This record follows a search through 10 crystals of space group P-31m for a density of states near the Fermi level of 0.40 states/eV per atom, within 0.02 states/eV per atom. Each candidate is calculated in turn with PBEsol, using GPAW 26.7.0.

We already have the mean nearest-neighbour distance of every candidate from earlier calculations. These values are:

```
candidate  mean nearest-neighbour distance (Å)
Nb2N                                    2.1421
CaCo2O6                                 1.8844
MgW2O6                                  1.9881
Fe2N                                    1.8938
CaIr2O6                                 1.9977
CaRh2O6                                 1.9890
Ti6O                                    2.0736
W2Si                                    2.4328
Sn6O                                    2.4578
V2N                                     1.9771
```

For crystals of space group P-31m, earlier results suggest that a larger mean nearest-neighbour distance usually comes with a lower density of states near the Fermi level, and the search follows this.

The first candidate is CaIr2O6, whose density of states near the Fermi level comes out at 0.74 states/eV per atom. Since the result exceeds the target, the next choice is W2Si, whose mean nearest-neighbour distance of 2.4328 Å is larger. It yields 0.41 states/eV per atom. The search therefore ends with this crystal.